For GaAlP2 (P3m1), we look for the strain along [0001] under uniaxial stress that brings the minimum direct gap to 1.596 eV, allowing a deviation of 0.009 eV, and we do so by running PBE calculations in Elk 10.4.9. The starting point for these calculations was a set of structures already relaxed with PBEsol. Here the choice is limited: a run can be performed at -2, -1, 0, +1 and +2 %, and at no other setting.

The search opens with a run at 0 %, which gives 1.646 eV.

That lies above the target. With only one run we do not yet know which way to move, so we add a run at -1 %, which yields 1.592 eV.

The result therefore lies close enough to the target of 1.596 eV, and we stop after two runs.

To reach exactly 1.596 eV, interpolation between the runs indicates a setting of about -0.93 %.